# Picking a crystal with a set Young's modulus from crystals that contain nitrogen

Among 10 crystals that contain nitrogen, we look for one with a Young's modulus of 206.48 GPa, within 10.00 GPa, calculating each candidate separately with PET-OMAD-S in UPET.

The table lists the formation energy of each candidate, taken from earlier calculations.

| candidate | formation energy (eV/atom) |
|---|---|
| HfTaNb2N4 (P2/m) | −1.357 |
| Zn3Al2Ge3N8 (Cmm2) | −0.445 |
| Al3Ga3In2N8 (Pm) | −0.733 |
| Zr3Hf3RuN7 (I4mm) | −1.619 |
| In4AsPN2 (P-42m) | 0.055 |
| Zr2VN3 (P-3m1) | −1.645 |
| Si3Ge3N8 (Cc) | −0.710 |
| ScAl2InN4 (P4mm) | −1.037 |
| InBSbN (R3m) | 0.048 |
| ScAl2InN4 (I-4) | −1.140 |

Within crystals that contain nitrogen, those with a higher formation energy have mostly shown a lower Young's modulus in earlier results, and this guides the search. For Zr3Hf3RuN7, the first candidate, the calculated Young's modulus is 358.71 GPa. This is too high, so a crystal with a higher formation energy is tried next: Si3Ge3N8, whose formation energy is −0.710 eV/atom. It gives 268.68 GPa. A linear estimate based on the last two results points to a formation energy of about −0.082 eV/atom, and InBSbN, the nearest remaining candidate at 0.048 eV/atom, yields 112.17 GPa. Next comes Zn3Al2Ge3N8, whose formation energy of −0.445 eV/atom is closest to the linear estimate of −0.409 eV/atom. Its result is 212.47 GPa. This meets the target: Zn3Al2Ge3N8 gives 212.47 GPa.